Using PBEsol in Quantum ESPRESSO, we look for the share of Y replaced by Hf at which YB2 (P6/mmm) reaches a lattice parameter a of 3.222 Å, allowing a deviation of 0.007 Å. The calculations can only be run at the following settings: 0, 33.3, 66.7 and 100 %.

We start at 100 % and obtain 3.127 Å. Since the first run, made at the end of the range, gave a value that was too low, every setting that could raise it lies on the same side. We take 66.7 % next and find 3.177 Å. A linear estimate based on the last two runs places the target at roughly 37 %. At 33.3 %, the closest setting we can use, the result is 3.226 Å. The result therefore meets the target of 3.222 Å within the tolerance, and we end the search.